**CdTe (wurtzite): finding the pressure that gives the wanted volume per atom**

I looked for the pressure that gives CdTe (wurtzite) a volume per atom of 33.22 Å³, allowing 0.07 Å³ either way. The calculations use vdW-DF-cx in SIESTA. The available runs cover 0, 0.5, 1, 1.5 and 2 GPa and nothing in between.

I start at 0 GPa and get 34.33 Å³. At this point the value was too high, and it is known that pressure lowers the volume per atom. Following that, I tried 0.5 GPa, which gave 33.97 Å³. Drawing a straight line through the last two results puts the target at about 1.54 GPa. At 1.5 GPa, the nearest setting I can use, the result is 33.22 Å³. That is within the tolerance, so I ended the search here after three runs.

Each run discussed in this entry appears in the following table, in the order it was made.

| pressure (GPa) | volume per atom (Å³) |
|---|---|
| 0 | 34.33 |
| 0.5 | 33.97 |
| 1.5 | 33.22 |